## Finding a crystal with a given change in volume per atom among lanthanum-doped crystals that contain oxygen

We are looking for a crystal among 14 lanthanum-doped crystals that contain oxygen whose change in volume per atom is -0.970 % to within 0.200 %. The change in volume per atom is calculated for one candidate after another, using SevenNet-0 in SevenNet.

The following table gives, for each candidate, the distance to the site's neighbours found in earlier calculations.

| candidate | crystal structure | defect | mean distance to neighbours (Å) |
|---|---|---|---|
| HfSnO4 | Pmn2_1 | La-doped, cell of 24 atoms | 2.3517 |
| Sc2Si2O7 | C2/m | La-doped, cell of 33 atoms | 2.4659 |
| ZrHf2TiO8 | P-42m | La-doped, cell of 48 atoms | 2.4416 |
| TaIrO4 | Pmn2_1 | La-doped, cell of 24 atoms | 2.3546 |
| SrTiO3 | cubic perovskite | La-doped, cell of 40 atoms | 2.7398 |
| BaSrHfTiO6 | F-43m | La-doped, cell of 40 atoms | 2.7883 |
| MgZn2O3 | Pmm2 | La-doped, cell of 48 atoms | 2.2848 |
| Ba2YCu3O8 | P4/mmm | La-doped, cell of 28 atoms | 2.6268 |
| Mg2ZnCdO4 | Cm | La-doped, cell of 32 atoms | 2.2889 |
| Zr3HfO8 | Amm2 | La-doped, cell of 24 atoms | 2.4208 |
| Sr3Ti2O7 | I4/mmm | La-doped, cell of 48 atoms | 2.7401 |
| ZnCdO2 | P3m1 | La-doped, cell of 36 atoms | 2.2808 |
| YCrO4 | I4_1/a | La-doped, cell of 24 atoms | 2.4960 |
| YTaO4 | P2_1 | La-doped, cell of 24 atoms | 2.4348 |

To choose among the candidates, we relied on a trend seen in earlier results for lanthanum-doped crystals that contain oxygen: a larger distance to the site's neighbours mostly goes with a smaller change in volume per atom. We start with La-doped Zr3HfO8. Its change in volume per atom is 4.921 %. The result is above the target. Following the rule of thumb, we turn to a larger distance to the site's neighbours and try La-doped BaSrHfTiO6 (2.7883 Å), which gives -0.834 %. This is the crystal we were looking for, so the search ends here after two runs.